**Finding a crystal with a target bulk modulus among crystals of space group P3m1 that contain carbon**

I looked for a crystal among 12 crystals of space group P3m1 that contain carbon whose bulk modulus is 249.1 GPa to within 7.0 GPa, computing one at a time with PET-OMAD-S in UPET 0.3.1. Previous calculations provide the formation energy for each candidate, listed below.

```
candidate,formation energy (eV/atom)
Zr3Ta2MoC6,-0.7346
Si5Ge3PbC3,0.4466
ZrTaWC3,-0.5513
NbWC,-0.3255
TaSi7C8,-0.1708
NbWSi2C4,0.1263
GeSn2C,0.6273
WSiC2,0.3214
Zr2Si4Ge3C3,0.0715
Zr2MoC2N,-0.8780
ZrNbWC3,-0.5249
ZrVWC3,-0.4549
```

Among crystals of space group P3m1 that contain carbon, those with a higher formation energy have mostly had a lower bulk modulus in earlier results. That guides which candidate to try.

1. The first candidate is NbWSi2C4, with a bulk modulus of 212.9 GPa.
2. Fell short. Next, TaSi7C8, whose formation energy is lower at −0.1708 eV/atom, gives 210.2 GPa.
3. TaSi7C8 breaks the rule of thumb and moves away from the target. The formation energy isn't everything. As the value fell short of the target, ZrVWC3, whose formation energy is lower at −0.4549 eV/atom, was calculated next and gave 285.0 GPa.
4. Linear estimate: the target sits at a formation energy near −0.3185 eV/atom. Of the remaining candidates, NbWC (−0.3255 eV/atom) is closest, giving 250.2 GPa.

That is the one, so no further candidates need to be checked.